At which strain along [11-20] under uniaxial stress does the volume per atom of WN (WC type) reach 10.01 Å³, within 0.01 Å³? We answer this with PBEsol calculations in VASP. Only the settings -1.5, -0.75, 0, +0.75 and +1.5 % are admissible for the calculations.

At 0 %, the initial calculation yields 10.04 Å³. -1.5 % is chosen next because the value is too high and stretching a crystal usually gives it more volume. This run gives 9.97 Å³.

Drawing a straight line through the last two results points to about -0.64 %. The run at -0.75 %, closest to this, gives 10.01 Å³. The search ends at -0.75 %, where the result of 10.01 Å³ matches 10.01 Å³ within tolerance, after three runs.

All runs described above are listed below in the order performed.

```
strain (%)  volume per atom (Å³)
0                          10.04
-1.5                        9.97
-0.75                      10.01
```